**Which of the crystals of two elements has the wanted Debye temperature**

The task is to find which of 12 crystals of two elements has a Debye temperature of 203.2 K, within 20.0 K. We calculate the Debye temperature for one candidate at a time with PET-OMat-S in UPET 0.3.1. The following table gives the known mean atomic mass for each candidate.

```
candidate	mean atomic mass (u)
MoN (NiAs type)	55
LiBi (P4/mmm)	108
CoNi5 (C2/m)	59
HgP2 (P4_32_12)	88
CuRh (Cm)	83
Ge3C (P-3m1)	57
Si7Sn (P-4m2)	39
Ta3W (P4/mmm)	182
Si3As4 (P6_3/m)	55
Ta5Mo3 (R32)	149
Ta2Nb (P-3m1)	152
Al5Fe3 (P4/mmm)	38
```

We can use a trend from earlier results here. For crystals of two elements, those with a higher mean atomic mass mostly have a lower Debye temperature.

For Al5Fe3, the first crystal we try, the result is 646.9 K.

That is too high, so we move to a crystal with a higher mean atomic mass: Ta3W, at 182 u. It gives 198.9 K.

This crystal meets the target of 203.2 K within the tolerance, so we stop after two runs.